Suppose we need the mean nearest-neighbour distance of GaAs (wurtzite) to be 2.449 Å, within 0.001 Å. We find the shear strain between [11-20] and [1-100] that achieves this by calculating with rSCAN in GPAW 26.7.0 at one setting after another. Runs were not possible at arbitrary settings. We could use 0, +2.25, +4.5 and +6.75 % and no others.

The first run, at +4.5 %, gives 2.442 Å. We are below the target. To learn which way to go, we need a second run, and at +6.75 % it gives 2.435 Å. Assuming the result changes linearly through the last two runs, the target lies at about +2.3 %. Using the nearest possible setting, +2.25 %, we obtain 2.449 Å. That is close enough to the target of 2.449 Å, and no further runs were needed. In total the search took three runs.

The next table gathers the runs from this section in the sequence in which they were done.

| strain (%) | mean nearest-neighbour distance (Å) |
|---|---|
| 4.5 | 2.442 |
| 6.75 | 2.435 |
| 2.25 | 2.449 |